# Which of the crystals that contain strontium has the wanted maximum zone-centre phonon frequency without LO shift

Goal: among 10 crystals that contain strontium, one with a maximum zone-centre phonon frequency without LO shift of 699 cm⁻¹, within 20 cm⁻¹. The maximum zone-centre phonon frequency without LO shift is calculated per candidate with SevenNet-0 in SevenNet 0.13.0.

For each candidate the bulk modulus is already known from previous calculations, as shown below.

```
candidate                  bulk modulus (GPa)
Sr2Ti2P2OF2 (I4/mmm)                    85.07
Sr3CaHF7 (Amm2)                         65.77
Sr2HfTiO6 (Amm2)                       130.94
SrPbO3 (cubic perovskite)              102.57
KSrTi2O6 (P4/mmm)                      160.47
SrNbRu2O6 (Fm-3m)                      192.49
K2Ba3Sr3 (R3m)                          16.38
SrCaCo2O4 (I4/mmm)                      92.39
BaSrAl8 (Cmmm)                          47.05
Sr3ZrOsO7 (I4mm)                       130.69
```

Earlier results for crystals that contain strontium suggest a rule. Those with a higher bulk modulus mostly show a higher maximum zone-centre phonon frequency without LO shift, and this steers the choice.

1. The first candidate is SrCaCo2O4. Its maximum zone-centre phonon frequency without LO shift comes out as 399 cm⁻¹.
2. Since the value is below the target, the next choice is KSrTi2O6, whose bulk modulus is higher at 160.47 GPa. The result is 700 cm⁻¹.

With this result the target of 699 cm⁻¹ is met, and the search among the crystals is complete.